The aim was to find the biaxial strain in the (110) plane for which WO3 (P4/nmm) has a maximum zone-centre phonon frequency without LO shift of 1048 cm⁻¹, to a tolerance of 7 cm⁻¹. Calculations were carried out with PBE in VASP. Runs are available at -4.5, -3, -1.5 and 0 % and at no other settings.

The search started at -3 %, where the value obtained was 1098 cm⁻¹. The value is too high, and one point alone does not indicate the direction of the trend. A second run at 0 % gave 1011 cm⁻¹.

A straight line through the last two points reaches the target at about -1.3 %. The nearest available setting is -1.5 %, which gave 1050 cm⁻¹. With this value inside the tolerance, the search was concluded.